**Crystals that contain oxygen screened for a given minimum direct gap**

The question was which of 14 crystals that contain oxygen would give a minimum direct gap of 2.037 eV, with a tolerance of 0.100 eV. Candidates were calculated one after the other with PBE in GPAW 26.7.0. All structures used here had first been relaxed with PBEsol. The known mean atomic mass of each candidate is given below.

```json
[
  {"candidate": "Li7SbO6", "structure": "R3", "mean atomic mass (u)": 19},
  {"candidate": "LiScNbAlO6", "structure": "Pm", "mean atomic mass (u)": 27},
  {"candidate": "ZrGeO4", "structure": "Pmn2_1", "mean atomic mass (u)": 38},
  {"candidate": "BeO", "structure": "P4_2/mnm", "mean atomic mass (u)": 13},
  {"candidate": "Li2NbBiO6", "structure": "R3", "mean atomic mass (u)": 41},
  {"candidate": "HfSnO4", "structure": "P2_1/c", "mean atomic mass (u)": 60},
  {"candidate": "TaNbO5", "structure": "Pmc2_1", "mean atomic mass (u)": 51},
  {"candidate": "LuAlGa2O6", "structure": "R3", "mean atomic mass (u)": 44},
  {"candidate": "CdSi2SnO7", "structure": "C2", "mean atomic mass (u)": 36},
  {"candidate": "LiAlO2", "structure": "P4_12_12", "mean atomic mass (u)": 16},
  {"candidate": "LuTaO4", "structure": "P-4m2", "mean atomic mass (u)": 70},
  {"candidate": "Si2GeO6", "structure": "C222", "mean atomic mass (u)": 25},
  {"candidate": "HfTi2Pb3O9", "structure": "Cmmm", "mean atomic mass (u)": 69},
  {"candidate": "Sb2O3", "structure": "Pccn", "mean atomic mass (u)": 58}
]
```

Previous results for crystals that contain oxygen pointed to a smaller minimum direct gap in those with a higher mean atomic mass, and this served as the guide for the search.

1. HfSnO4 was taken first, and its minimum direct gap came out at 2.677 eV.
2. The result was above the target, and we moved to a higher mean atomic mass with HfTi2Pb3O9 (69 u), which gave 2.128 eV.

This was the crystal in question, found after two runs.